Which biaxial strain in the (0001) plane gives PtSe2 (CdI2 type) a volume per atom of 19.374 Å³ within 0.020 Å³? Runs with LDA in the unnamed plane-wave code answer this. Runs are possible only at 0, +1, +2 and +3 %.

Run 1 at +3 %: 19.650 Å³.
As stretching a crystal usually gives it more volume, a value that is too high points to +2 %. That run gives 19.512 Å³.
A straight line through the last two runs reaches the target at about +1.0 %. The nearest available setting, +1 %, gives 19.378 Å³.
That matches 19.374 Å³ within tolerance, and the search stops here, after three runs.